Task: among 11 crystals that contain gallium, find one with an effective electron mass of 0.123 mₑ, within 0.010 mₑ. I compute one candidate at a time, using r2SCAN+rVV10 in VASP. The geometries come from an earlier r2SCAN relaxation.

From previous calculations, the candidates have the following band gaps:

```
candidate,structure,band gap (eV)
Ga2CuAuS4,I-4,0.785
Al3Ga5N8,P3m1,2.996
ZnAlGaS4,I-4,3.479
AlGa2In2P5,R3m,1.162
ScAlGa2N4,Cmmm,0.871
Ga3SbN4,Cm,0.560
AlGa3InSb4As,Cm,0.520
Ga2In4As3P3,P3m1,0.371
Sc2GaInO6,R3,3.867
Ga3AlN4,Cm,2.860
ScAlGa2N4,Pm,3.168
```

Previous results for crystals that contain gallium link band gap and effective electron mass. Those with a larger band gap mostly have a larger effective electron mass, and I choose on that basis.

The first calculation, for ZnAlGaS4, gives 0.279 mₑ. That is above the target. Next is AlGa2In2P5, with a smaller band gap of 1.162 eV. Result: 0.130 mₑ. That matches 0.123 mₑ, so the search ends here.